In this example we ask at which share of Be replaced by Zn the mean nearest-neighbour distance of BeSiCS (single layer) reaches 1.9116 Å, within 0.0030 Å. We answer the question with calculations using PBE in VASP 6.6.1. It should be kept in mind that runs are possible at 0, 25, 50, 75 and 100 % and at no other settings.

The first run, at 50 %, gives 1.9246 Å.
This is too high. Since a single run does not tell us in which direction to go, we make a second run at 0 %, which gives 1.8996 Å.
The last two runs define a straight line, which crosses the target at approximately 24 %. At the nearest available setting, 25 %, we obtain 1.9098 Å.
With this result the target is met within the tolerance. In total the search required three runs.